**Locating the biaxial strain in the (10-10) plane at which ZnGaTlO4 (R3m) attains a target density**

The aim is to find the biaxial strain in the (10-10) plane that brings the density of ZnGaTlO4 (R3m) to 7.66 g/cm³ with a tolerance of 0.01 g/cm³. Calculations are carried out at the PBEsol level in VASP. The search is restricted to the discrete settings 0, +0.75, +1.5 and +2.25 %.

The first calculation, at +1.5 %, gives 7.71 g/cm³. The present value is too high. Because stretching a crystal usually lowers its density, the appropriate next setting is +2.25 %, and this yields 7.66 g/cm³. Agreement with 7.66 g/cm³ is thus achieved within the tolerance, concluding the search after two runs.